Goal: find the thickness of a film with (110) faces that brings the mean nearest-neighbour distance of LuS (rock salt) to 2.6150 Å, give or take 0.0003 Å. Method: WC, code: SIESTA 5.4.2. Only 5.6, 7.5, 9.4 and 11.3 Å are available as settings for a run.

Our first setting is 9.4 Å. It gives 2.6156 Å. Above target. To learn which way the value moves, we run at 5.6 Å as well and obtain 2.6085 Å. The target lies between the results at 5.6 Å and 9.4 Å, so the next run is at 7.5 Å, between the two. It gives 2.6148 Å. This is within the tolerance, and the search is complete after three runs.

All runs from the steps above are gathered here in order of execution.

```
thickness (Å)	mean nearest-neighbour distance (Å)
9.4	2.6156
5.6	2.6085
7.5	2.6148
```